### Adjusting the pressure until Fe5Ni3Pt2 (P2/m) has the required maximum atomic spin moment

The question is which pressure gives Fe5Ni3Pt2 (P2/m) a maximum atomic spin moment of 2.678 μB, to within 0.004 μB. I answered it with PBE calculations in FLEUR. The structures were relaxed with PBEsol beforehand. Runs are only available at 0, 4, 8 and 12 GPa.

At 0 GPa the result is 2.708 μB. The value from the first run, at the edge of the available settings, is too high. That leaves one direction only, and 8 GPa gives 2.648 μB.

The last two runs, joined by a straight line, put the target near 4.0 GPa. The closest available, 4 GPa, gives 2.676 μB. Close enough to 2.678 μB, so that ends the search after three runs.